Formation energy across crystals that contain aluminium and the search for a target value

The task is to pick out, from 10 crystals that contain aluminium, a crystal whose formation energy is -0.29 eV/atom within 0.03 eV/atom. Each candidate is calculated in turn with PBE, using GPAW. For reference, these are the volumes per atom of the candidates, known from earlier calculations:

| candidate | volume per atom (Å³) |
|---|---|
| Al2SbAs (R3m) | 26.747 |
| HfTa2NbAl2Co6 (P3m1) | 13.545 |
| Al2InAsP2 (Cm) | 23.441 |
| Mg14AlBi (P-6m2) | 22.843 |
| HfAl3Co4 (Im-3m) | 12.812 |
| CaZrAl2Se6 (I-42m) | 22.785 |
| AlGaO3 (R3c) | 9.516 |
| AlTlAsP (P3m1) | 25.709 |
| Al3GaSb4 (P3m1) | 30.012 |
| ScAlIn2N4 (P2/m) | 11.496 |

For crystals that contain aluminium, earlier results suggest that the volume per atom and the formation energy mostly rise together: a larger volume per atom tends to mean a higher formation energy. I chose the candidates with this in mind.

The first candidate was HfAl3Co4, with a formation energy of -0.50 eV/atom. The value is too low, so the next choice was HfTa2NbAl2Co6, whose volume per atom is larger at 13.545 Å³. It came out at -0.36 eV/atom. Since the result is below the target, I moved to a larger volume per atom and took CaZrAl2Se6 (22.785 Å³), which gave -0.86 eV/atom. The result for CaZrAl2Se6 did not follow the rule of thumb and moved away from the target. The volume per atom is clearly not the only thing that matters, so I kept going. Since the result is below the target, I moved to a larger volume per atom and took Al3GaSb4 (30.012 Å³), which gave -0.16 eV/atom. From the two latest results, a straight line suggests a volume per atom of roughly 28.670 Å³. Among the remaining candidates, Al2SbAs is closest with 26.747 Å³. Its result was -0.29 eV/atom. Since that is close enough to -0.29 eV/atom, this crystal is the one the search was meant to find, and the search ends after five runs.